### Tuning the electron affinity of Bi2TeSe2 (single layer) by biaxial strain in its plane

Question: at which biaxial strain in its plane does the electron affinity of Bi2TeSe2 (single layer) reach 4.66 eV, within 0.02 eV? Calculations with PBE+D3(BJ) in CP2K 2026.2 are used to answer it. Runs are available only at -1.5, -0.75, 0, +0.75 and +1.5 %.

First, at 0 %: 4.76 eV. A second point is needed to find the direction, as the value is too high. At +0.75 % it is 4.85 eV.

Drawing a straight line through the last two results puts the target near -0.83 %. At -0.75 %, the nearest setting available, the result is 4.65 eV. The result meets the target (4.66 eV) within tolerance. Search complete.